The question is at which share of In replaced by Al the lattice parameter b of In3Se2S (single layer) reaches 20.95 Å, within 0.08 Å. Calculations with PBE in VASP 6.6.1 answer it. Runs can be carried out at 0, 33.3, 50, 83.3 and 100 % and at no other settings.

We begin with a run at 50 %. This gives 20.09 Å. The value so far is too low. The direction of change is not yet known. A run at 100 % is made to find it. It gives 19.26 Å. The value moved away from the target. We therefore try 33.3 %, in the opposite direction. This gives 20.38 Å. The direction was right, but the step was too short. We go further, to 0 %. This gives 20.92 Å. That meets the target of 20.95 Å. No further runs are needed.

The following table collects every run described so far. The rows follow the order of the calculations.

```
share replaced (%)  b (Å)
50                  20.09
100                 19.26
33.3                20.38
0                   20.92
```